For Fe2Co2NiPd3 (P2/m), the biaxial strain in the (001) plane that brings the volume per atom to 12.85 Å³ within 0.03 Å³ was sought through calculations with PBE in VASP 6.6.1. Calculations can be performed only at the following settings: -1.6, -0.8, 0, +0.8 and +1.6 %.

The search was begun at 0 %, where 13.02 Å³ was obtained. Because stretching a crystal usually gives it more volume, a value that is too high indicates on which side the next setting should lie. Accordingly, -0.8 % was tried, with a result of 12.87 Å³. The target of 12.85 Å³ was thus met within the tolerance, and no further runs were made.